**A search among crystals that contain zirconium for a prescribed volume per atom**

Objective: one of 15 crystals that contain zirconium with a volume per atom of 18.57 Å³, to within 0.40 Å³. Method: PET-MAD-S 1.6 in UPET 0.3.1, one candidate per run.

For guidance, the already known mean atomic mass of the candidates is tabulated below.

```
candidate           mean atomic mass (u)
Ba2ZrPbO6 (P4/mmm)                    67
ZrTiSiGe (Pmmm)                       60
ZrNbCN (P4/mmm)                       53
Ba4SrZr5O15 (Cmmm)                    53
ZrTi3N4 (Pm-3m)                       36
ZrAlNi (P-62m)                        59
Zr2GeSnO8 (Cmm2)                      42
ZrWC (P4_2/mcm)                       96
ZrHf3SiCN2 (Pm)                       87
Zr2PdSb3 (P-4m2)                     109
ZrHfNbN3 (I4mm)                       67
Zr3HfO8 (Pmm2)                        48
Zr2HfN3 (I4/mmm)                      67
Zr6VTe2 (P-62m)                       95
BaZr2PbO6 (Pmm2)                      62
```

Among crystals that contain zirconium, previous calculations indicate that those with a higher mean atomic mass mostly have a larger volume per atom, which is used to select the next candidate.

1. Initial candidate: ZrHfNbN3, with 11.59 Å³.
2. The result is too low. Next is a crystal with a higher mean atomic mass: ZrWC, with 96 u. It gives 13.38 Å³.
3. The value falls short of the target. Zr2PdSb3, whose mean atomic mass is higher at 109 u, is calculated next. It gives 22.64 Å³.

The search ends without a match. Based on the results so far and the rule guiding the search, the sought crystal should have a mean atomic mass between 96 u and 109 u, but none of the untried candidates falls in this range. The closest result is that of Zr2PdSb3, with 22.64 Å³.